You wanted to know what strain along [0001] under uniaxial stress brings the uniaxial stress of GaBP2 (R3m) to 2.6 GPa, give or take 0.3 GPa. I ran rSCAN calculations in GPAW to find out. Bear in mind that the only settings available for runs are -1, -0.5, +0.5 and +1 %.

To begin with I did a run at +0.5 % and got 1.3 GPa. Because more stretching needs more tensile stress, a value that is too low tells you which side of the range to search. I therefore went to +1 % and got 2.7 GPa. That falls within the tolerance, so no further runs were needed. Interpolating between the runs, exactly 2.6 GPa would be reached at about +0.964 %.